# Point defects in crystals that contain zinc: screening by maximum gap near the Fermi level

This section searches 9 point defects in crystals that contain zinc for one whose maximum gap near the Fermi level is 0.553 eV, within 0.050 eV. Each candidate is calculated separately with PBEsol in VASP 6.6.1. Earlier calculations give the following values of distance to the site's neighbours for the candidates.

```
candidate   crystal structure                                                                defect  mean distance to neighbours (Å)
MgZnSe2                  P3m1   P-doped, −0.8% biaxial strain in the (0001) plane, cell of 36 atoms                           2.3723
ZnSiN2                    R3m  Ge-doped, −1.2% biaxial strain in the (0001) plane, cell of 28 atoms                           2.2207
Zn5Cd3S8                 P3m1                                            Al-doped, cell of 48 atoms                           2.3081
Mg2Zn2SeS3                 Cm                     25% Ga, +1.6% biaxial strain in the (10-10) plane                           2.4540
MgZn2CdSe4                 Pm                                                                25% Ga                           2.5717
ZnSe              zinc blende                                            Ga-doped, cell of 32 atoms                           2.5549
ZnCdSeS                  P3m1                                            Cu-doped, cell of 36 atoms                           2.3567
Mg4ZnO5                  C2/m                                                                 20% F                           2.3375
Mg2ZnO3                I4/mmm                       25% Li, +1.6% biaxial strain in the (001) plane                           2.1410
```

Earlier results for point defects in crystals that contain zinc show that a larger distance to the site's neighbours mostly goes with a smaller maximum gap near the Fermi level. This tendency guided the choice of candidates.

Starting with Mg2ZnO3 with 25% Li, the calculated value is 2.911 eV.

Since the result is too high, Ga-doped ZnSe is chosen next for its larger distance to the site's neighbours of 2.5549 Å. Its calculated value is 0.973 eV.

To lower the result, a candidate with a larger distance to the site's neighbours is selected: MgZn2CdSe4 with 25% Ga (2.5717 Å), giving 0.534 eV.

This crystal is therefore the one sought.